The question here is at which biaxial strain in the (100) plane the density of MnHg2S3 (I-4m2) reaches 6.257 g/cm³, within 0.005 g/cm³. We answer it with PET-OMat-S+D3(BJ) calculations in UPET. Only a fixed set of settings is available for runs, namely 0, +0.5, +1 and +1.5 %.

The first run, at 0 %, gives 6.324 g/cm³. We know that stretching a crystal usually lowers its density. With the current value too high, that points toward +1 %, which comes out at 6.271 g/cm³. Right direction, but still short of the target. We continue to +1.5 % and get 6.244 g/cm³. This search finishes without a setting inside the tolerance. The closest result is 6.244 g/cm³, from +1.5 %. The target of 6.257 g/cm³ falls between the results of the neighbouring settings +1 % and +1.5 %, and a straight-line estimate places it near +1.26 %.